To determine which of 13 crystals that contain niobium has a mean nearest-neighbour distance of 2.2087 Å (tolerance 0.0300 Å), successive r2SCAN calculations were performed in VASP, one candidate at a time. The candidates and their known mean atomic masses are listed in the table below.

| candidate | structure | mean atomic mass (u) |
|---|---|---|
| Ta2NbC3 | Cmcm | 82 |
| Ti2NbVO8 | Cm | 31 |
| ZrNb2N3 | Amm2 | 53 |
| NbCrN | P4/nmm | 53 |
| TaNbAs2 | Pm | 106 |
| TaNbSe8 | P422 | 91 |
| Hf2Ta3NbC6 | Pm | 89 |
| NbVSe4 | P2_1/c | 77 |
| ZrTaNbSi6 | P2 | 59 |
| Nb2GeAs | P6_3/mmc | 83 |
| ZrHfNbVO8 | I-4 | 45 |
| Hf3NbAl12 | Im-3m | 60 |
| TaNb4C5 | P-6m2 | 61 |

In previous work on crystals that contain niobium, crystals with a higher mean atomic mass were found for the most part to have a larger mean nearest-neighbour distance. This observation informed the order in which candidates were examined.

1. For the first candidate, Nb2GeAs, the calculation gave 2.5932 Å.
2. Since the value was too high, ZrNb2N3 was calculated next, its mean atomic mass of 53 u being lower. The result was 2.2378 Å.

As the value lies within the tolerance, this is the crystal sought, found after two runs.